**Searching crystals of three elements for a target minimum direct gap**

Which of 11 crystals of three elements has a minimum direct gap of 0.9 eV, within 0.2 eV? We answer this by calculating one candidate at a time with HSE06 in VASP 6.6.1. We took the crystal structures from an earlier relaxation with r2SCAN. Before the search, the mean atomic mass of each candidate is available. The values are these:

```
candidate              mean atomic mass (u)
Al4GeO8 (C2/m)                         23.7
HfRhBi (half-Heusler)                 163.5
MgAl2C2 (P-3m1)                        20.5
Ca3GeS (Pnma)                          45.0
Sr3SeS2 (P-3m1)                        67.7
Sr2PdO3 (Immm)                         54.9
VAgO3 (R-3)                            41.4
AgGaS2 (I-42d)                         60.4
Hf3SnO8 (Cmmm)                         65.2
GaInN2 (P3m1)                          53.1
Rb2SiF6 (Fm-3m)                        34.8
```

Among crystals of three elements, a higher mean atomic mass mostly goes with a smaller minimum direct gap, as earlier results show. We use this to choose which candidate to calculate.

1. The first candidate is Sr3SeS2. Its minimum direct gap comes out as 3.8 eV.
2. The value exceeds the target. A candidate with a higher mean atomic mass is HfRhBi (163.5 u), and its result is 0.8 eV.

That meets the target of 0.9 eV, so the search stops with this crystal.